We set out to find which of 8 crystals that contain aluminium has a band gap of 2.33 eV, within 0.03 eV, calculating the band gap with G0W0@PBE in VASP for one candidate at a time. We took the crystal structures as relaxed earlier with HSE06.

For each candidate we already had the mean atomic mass, as shown in the following table.

```
candidate    structure  mean atomic mass (u)
Al3GaIn6P10         C2                  57.5
LaAlAu2O4         C2/m                  78.0
LaAlAg2O4         C2/m                  55.7
Li2LaAlO4         C2/m                  30.5
LaAlCu2O4         C2/m                  44.6
AlGaIn3P5       C222_1                  59.6
AlGa3In6P10         C2                  61.7
Al2In3P5         I-4m2                  55.3
```

Within crystals that contain aluminium, earlier results show the mean atomic mass and the band gap moving in opposite directions for the most part, with a higher mean atomic mass mostly meaning a smaller band gap, and this informed the order of the search.

For AlGa3In6P10, the first candidate, the band gap turned out to be 1.64 eV. With the value below the target, we moved to Al2In3P5, whose mean atomic mass of 55.3 u is lower, and found 1.82 eV. Since the value lay below the target, the next candidate was LaAlCu2O4, which has a lower mean atomic mass of 44.6 u, and its calculation returned 2.31 eV. With this result the sought crystal had been found, and no further candidates were examined.